The electron affinity of MgSiN2 (I-42d) should come to 2.73 eV, within 0.02 eV. The question is which thickness of a film with (110) faces achieves this, and PBE calculations in VASP 6.6.1 settle it. The calculations could be run only at 4.9, 6.5, 8.2 and 9.8 Å.

We start at 6.5 Å. The result is 2.92 eV. The result lies above the target. A second run, at 4.9 Å, is needed to find the direction. It yields 3.06 eV. Wrong direction, then. The search switches to the other side, at 9.8 Å, which yields 2.74 eV. This result is close enough to the target of 2.73 eV. The search is over after three runs.